**Search over biaxial strain in the (001) plane for a target in-plane stress of Cd4Te3Se (P-43m)**

The aim is to find the biaxial strain in the (001) plane at which Cd4Te3Se (P-43m) has an in-plane stress of -0.341 GPa, within 0.060 GPa. Each run is an r2SCAN calculation in VASP. The available settings are -1.6, -0.8, +0.8 and +1.6 %, and runs at any other setting are not possible.

Starting at +0.8 % gives 0.315 GPa. Value too high. The correction follows from the fact that more stretching needs more tensile stress, so -1.6 % is run next and gives -0.682 GPa. A straight line through the last two runs reaches the target at about -0.78 %. The nearest available setting is -0.8 %, which gives -0.333 GPa. This is within the tolerance, and the search ends after three runs.